**The density of Fe5CoB6 (Amm2) as a function of biaxial strain in the (100) plane**

To establish the biaxial strain in the (100) plane that gives Fe5CoB6 (Amm2) a density of 6.85 g/cm³, within 0.01 g/cm³, a series of PET-OMat-S calculations is run in UPET 0.3.1. Calculations are available only at 0, +1.2, +2.4 and +3.6 %.

The first run, at 0 %, gives 7.03 g/cm³. Because stretching a crystal usually lowers its density, a value that is too high points to +1.2 % as the next setting. This run gives 6.94 g/cm³. A straight line through the two most recent results suggests the target near +2.4 %. The closest available setting is at +2.4 %, and there the value is 6.84 g/cm³. The value is thus close enough to the target of 6.85 g/cm³, and the search concludes.